**The minimum direct gap of B2PN (Cmm2) as a function of pressure, with a search for a target value**

Here I determine, with GFN1-xTB calculations in tblite, the pressure at which B2PN (Cmm2) has a minimum direct gap of 1.01 eV within 0.01 eV. Runs were possible only at 0, 1.5, 3, 4.5 and 6 GPa, so the answer is limited to these settings.

I start at 4.5 GPa, which gives 1.04 eV. That is too high, and from one run I cannot tell which way to go, so I make a second run at 3 GPa. It gives 1.07 eV.

The last two runs, joined by a straight line, point to about 6.0 GPa. I take 6 GPa as the nearest setting and obtain 1.01 eV. With this, the search is done. The result is within the tolerance, and it took three runs.

I collect the runs from this section in the following table, in chronological order.

| pressure (GPa) | minimum direct gap (eV) |
|---|---|
| 4.5 | 1.04 |
| 3 | 1.07 |
| 6 | 1.01 |